### A beginner's guide to choosing among zinc-doped crystals by maximum gap near the Fermi level

The task is to pick, from 14 zinc-doped crystals, the one whose maximum gap near the Fermi level is 1.8 eV within 0.1 eV. We work through the candidates one by one, using r2SCAN in the unnamed plane-wave code.

From earlier calculations, we already know the distance to the site's neighbours of each candidate. They are listed here.

| candidate | crystal structure | defect | mean distance to neighbours (Å) |
|---|---|---|---|
| MgI2 | – | Zn-doped, sheet, cell of 36 atoms | 2.8742 |
| Al2AsP | P-4m2 | Zn-doped, cell of 32 atoms | 2.3911 |
| Ga3InAs4 | P-43m | Zn-doped, cell of 32 atoms | 2.4566 |
| LaAlO3 | Imma | Zn-doped, cell of 40 atoms | 2.0053 |
| ScAlIn2O6 | R3 | Zn-doped, cell of 40 atoms | 2.0762 |
| In5AgSe4S4 | P-42m | Zn-doped, cell of 28 atoms | 2.4163 |
| BaMgF4 | Cmc2_1 | Zn-doped, cell of 24 atoms | 2.0380 |
| GaCd2AgTe4 | I-42m | Zn-doped, cell of 32 atoms | 2.6459 |
| In7As6P | R3 | Zn-doped, cell of 28 atoms | 2.4609 |
| Ga2In6As7P | Pm | Zn-doped, cell of 32 atoms | 2.4687 |
| Ca2Mg4AsN3 | Cm | Zn-doped, cell of 30 atoms | 2.4521 |
| Y3In2N5 | R-3m | Zn-doped, cell of 30 atoms | 2.3786 |
| AlIn3Se4 | – | Zn-doped, sheet, cell of 24 atoms | 2.5220 |
| NbAlO4 | Pbcn | Zn-doped, cell of 48 atoms | 2.0251 |

A useful pattern from earlier results: among zinc-doped crystals, a larger distance to the site's neighbours mostly comes with a smaller maximum gap near the Fermi level. We will use this as a guide.

Our first calculation is for Zn-doped ScAlIn2O6, with a result of 3.1 eV. Too high. The next candidate should have a larger distance to the site's neighbours, so we take Zn-doped Y3In2N5, at 2.3786 Å, and get 2.0 eV. A linear estimate from the last two results suggests a distance to the site's neighbours of about 2.4336 Å. Among the crystals still left, Zn-doped In5AgSe4S4 is nearest, at 2.4163 Å. Its result is 0.7 eV. To bring the value up toward the target, we try Zn-doped Al2AsP, with a smaller distance to the site's neighbours of 2.3911 Å. The result is 1.8 eV. We are now close enough to the target of 1.8 eV, and this crystal is the one we wanted.